At which pressure does the minimum direct gap of Cs2NaInH6 (Fm-3m) come to 1.65 eV, within 0.01 eV? Calculations with PBEsol in the unnamed plane-wave code answer this. Runs are possible at -2, -1, 0, 0.3, 0.7, 1.5, 3, 5, 7.5 and 10 GPa only.

A first run at 0 GPa returns 1.62 eV. Too low so far. Since one run cannot show the direction, the search tries 3 GPa next, which gives 1.85 eV. By a linear estimate from the last two runs, the target lies at about 0.39 GPa. At the nearest setting, 0.3 GPa, the result is 1.65 eV. This lies within the tolerance, so the search stops here.